**Adjusting the biaxial strain in the (111) plane to obtain a target c-axis product of resistivity and mean free path for W (bcc)**

The question addressed here was at which biaxial strain in the (111) plane the c-axis product of resistivity and mean free path of W (bcc) would equal 7.624 ×10⁻¹⁶ Ω m² to within 0.030 ×10⁻¹⁶ Ω m². It was answered with PBEsol calculations in the unnamed code. The grid of settings comprised -2, -1, +1 and +2 % only.

The search began at +1 %, where the value was 8.073 ×10⁻¹⁶ Ω m². A second run was needed to determine the direction, because the value was too high. At +2 % it gave 8.187 ×10⁻¹⁶ Ω m². From the last two points, a linear estimate put the target at roughly -2.9 %. The closest setting, -2 %, was used next and gave 7.489 ×10⁻¹⁶ Ω m². According to a linear estimate based on the last two runs, the target lay at about -1.2 %. The next run was therefore made at -1 %, giving 7.638 ×10⁻¹⁶ Ω m². The result met the target of 7.624 ×10⁻¹⁶ Ω m² within the tolerance, so no further runs were made.